For H10C14SNO (P2_1/c), I searched for the pressure that sets its band gap to 1.08 eV, within 0.01 eV, using SOGGA in VASP 6.6.1. The structures themselves come from an earlier relaxation with r2SCAN+D3(BJ). I could only run the calculations at 0, 0.5, 1, 1.5 and 2 GPa, so the answer has to come from those settings.

The first calculation, at 0 GPa, comes out at 1.17 eV. At the edge of the available range, the first setting gives a value above the target. The search is thus restricted to one side. Setting 1 GPa is tried next and yields 1.13 eV.

The linear estimate from the last two runs is about 2.25 GPa. The nearest setting I can use is 2 GPa, which gives 1.08 eV. Since this is within the tolerance, there was no need for another run.